Which pressure gives PtSe2 (CdI2 type) a product of resistivity and mean free path of 27.60 ×10⁻¹⁶ Ω m², allowing 0.03 ×10⁻¹⁶ Ω m²? The answer comes from calculations with PBE+D3(BJ), run in VASP 6.6.1. Runs can only be done at 0, 0.5, 1 and 2 GPa. Nothing in between is available.

The first run, at 0 GPa, gives 28.08 ×10⁻¹⁶ Ω m². With the first run at an extreme setting giving too high a value, there was only one way to go, and 1 GPa was run next, giving 27.59 ×10⁻¹⁶ Ω m². That is close enough to the target of 27.60 ×10⁻¹⁶ Ω m², so the search stops here after two runs.